Which of these 11 germanium-doped crystals that contain oxygen reaches a substitution energy of 9.6 eV within 0.3 eV? Running them in turn with MACE-MPA-0 in MACE.

The table lists the change in volume per atom for each candidate. These values come from earlier calculations.

| candidate | crystal structure | defect | change in volume (%) |
|---|---|---|---|
| Al2Ga2SiO8 | Cm | Ge-doped, cell of 26 atoms | 1.61 |
| ScAl2InO6 | R3 | Ge-doped, cell of 40 atoms | 0.53 |
| Ga3InO6 | R3 | Ge-doped, cell of 40 atoms | 0.23 |
| LiAlO2 | R-3m | Ge-doped, +1% biaxial strain in the (0001) plane, cell of 52 atoms | -0.07 |
| Ba3Nb2O8 | R-3m | Ge-doped, cell of 26 atoms | -2.95 |
| ZrO2 | P2_1/c | Ge-doped, cell of 24 atoms | 1.97 |
| CaO | rock salt | Ge-doped, cell of 54 atoms | 3.46 |
| Ca2SnO4 | Pbam | Ge-doped, cell of 56 atoms | -1.16 |
| Sc2GaInO6 | R3 | Ge-doped, cell of 40 atoms | -1.89 |
| GaInO3 | C2/m | Ge-doped, cell of 30 atoms | 0.23 |
| AlGaO3 | R32 | Ge-doped, cell of 40 atoms | 0.96 |

Among germanium-doped crystals that contain oxygen, earlier results link a larger change in volume per atom to a higher substitution energy in most cases. The choice follows this.

First calculation, Ge-doped Ba3Nb2O8: 4.2 eV. Too low a result points to a larger change in volume per atom, and Ge-doped Ga3InO6, at 0.23 %, is calculated next, yielding 1.0 eV. Ge-doped Ga3InO6 moved away from the target, against the rule of thumb. So change in volume per atom is not all that counts. Search continues. Under target, so larger change in volume per atom next. Candidate Ge-doped CaO, change in volume per atom 3.46 %. Result: 9.5 eV. This is the crystal we were looking for. The search ends.